**The net spin moment per atom of Mn4N (Pm-3m) as a function of biaxial strain in the (110) plane, with a search for a target value**

I look for the biaxial strain in the (110) plane at which the net spin moment per atom of Mn4N (Pm-3m) comes to 2.71 μB, within 0.01 μB, using HSE06 in the unnamed code. I used structures that had been relaxed beforehand with PBEsol. I could only run the calculations at -1.5, 0, +1.5 and +3 %.

My first run is at 0 % and yields 2.66 μB.

As the value is too low and one run leaves the direction open, my second run is at +1.5 %, with 2.71 μB.

This falls within the tolerance, so I ended the search.